The question addressed was at what biaxial strain in the (110) plane the minimum direct gap of ScTaSi2O8 (I-4m2) would be 3.867 eV, with a tolerance of 0.004 eV. It was answered by a series of PBEsol calculations in VASP. No settings other than -0.75, 0, +0.75 and +1.5 % could be used for the runs.

Starting at 0 %, the calculation gave a value of 3.938 eV. This was higher than the target. A single result did not show in which direction to move, so the calculation was repeated at +0.75 %, which gave 3.909 eV. The last two results, joined by a straight line, pointed to roughly +1.84 %. Since +1.5 % was the nearest available setting, the run was made there, giving 3.869 eV. This met the target of 3.867 eV within the tolerance, and no further runs were made.